## Locating a given density of states near the Fermi level among crystals that contain ruthenium

Calculations with PBEsol in the unnamed code are used to find, among 10 crystals that contain ruthenium, one whose density of states near the Fermi level equals 0.782 states/eV per atom within 0.020 states/eV per atom. One candidate is calculated at a time. Listed below is the mean atomic mass of each candidate, which is known beforehand.

| candidate | structure | mean atomic mass (u) |
|---|---|---|
| PdRuSi2 | P4/mmm | 66 |
| RuW | Pmma | 142 |
| Ti3Ru | Cmcm | 61 |
| FeRuCS | Pmn2_1 | 50 |
| NbRuMo2 | P4/mmm | 96 |
| K2NbRuO6 | Fm-3m | 37 |
| MnRu2Ge | Heusler | 82 |
| Be2PtRu | P4/mmm | 79 |
| Co2RuSi6 | P-3m1 | 43 |
| NbRu3 | P6_3/mmc | 99 |

Among crystals that contain ruthenium, a higher mean atomic mass has mostly gone with a higher density of states near the Fermi level in earlier results, and the search uses this as a guide.

The search starts with NbRuMo2, which gives 1.032 states/eV per atom. The value is above the target. Next comes a crystal with a lower mean atomic mass: PdRuSi2, at 66 u. Its result is 0.426 states/eV per atom. The straight line through the two most recent results reaches the target at a mean atomic mass of about 84 u. MnRu2Ge, whose mean atomic mass of 82 u is nearest, yields 0.610 states/eV per atom. The search ended without a match. Taken together, the results so far and the search rule place the wanted crystal at a mean atomic mass between 82 u and 96 u, but none of the untried candidates falls in that range. The closest result was that of MnRu2Ge, at 0.610 states/eV per atom.